**Which of the films with (001) faces has the wanted maximum atomic spin moment?**

The goal here is to find, among 12 films with (001) faces, a crystal with a maximum atomic spin moment of 0.827 μB, within 0.080 μB. Each candidate is calculated separately with r2SCAN in the unnamed plane-wave code.

From earlier calculations, the candidates have the following values of mean nearest-neighbour distance.

\begin{tabular}{lrrr}
\hline
candidate & crystal structure & film & mean nearest-neighbour distance (Å) \\
\hline
AlGa2Fe4(001) & – & 10 Å, Ga at the surface & 2.4724 \\
NbNiO4(001) & P2/c & 9.9 Å & 1.8597 \\
Al3Fe4(001) & I4/mmm & 9.8 Å & 2.5063 \\
Mg4VO5(001) & I4/m & 4.2 Å & 2.0846 \\
Sr2VO4(001) & I4/mmm & 12.6 Å & 2.1122 \\
CuWO4(001) & P2/c & 7.5 Å & 1.8134 \\
AlFe4Si2(001) & – & 10 Å, Si at the surface & 2.4328 \\
Ti2CrN3(001) & Immm & 8.8 Å & 2.0352 \\
ZrTiCu(001) & – & 11 Å, Ti at the surface & 2.7003 \\
Ba2CuP2O8(001) & C2/m & 6.6 Å & 1.7328 \\
FeNi(001) & Pmma & 8.6 Å & 2.4313 \\
Sr2CrO4(001) & I4/mmm & 6.3 Å & 2.1136 \\
\hline
\end{tabular}

Among films with (001) faces, earlier results suggest that the maximum atomic spin moment is mostly larger when the mean nearest-neighbour distance is larger. The search makes use of this trend.

The search starts with AlGa2Fe4(001), which gives 2.535 μB.

That is too high. Moving to a smaller mean nearest-neighbour distance, we take NbNiO4(001), whose mean nearest-neighbour distance is 1.8597 Å. Its result is 0.856 μB.

This result meets the tolerance, so this crystal is the one we wanted.